For MnCoNi2 (Pmmm), the biaxial strain in the (001) plane is sought at which the maximum atomic spin moment equals 3.04 μB within a tolerance of 0.01 μB. The calculations are done with PBE in VASP 6.6.1. Calculations can be carried out only at the following settings: -2.4, -1.6, -0.8 and 0 %.

A first run is made at -2.4 %. It gives 2.95 μB. The first run, at the extreme setting, gave a value that was too low, which leaves only one direction open. The run at -0.8 % comes next and yields 3.14 μB. A straight line through the last two runs reaches the target at about -1.64 %. The nearest available setting is -1.6 %, which gives 3.04 μB. This is within the tolerance, and the search ends here.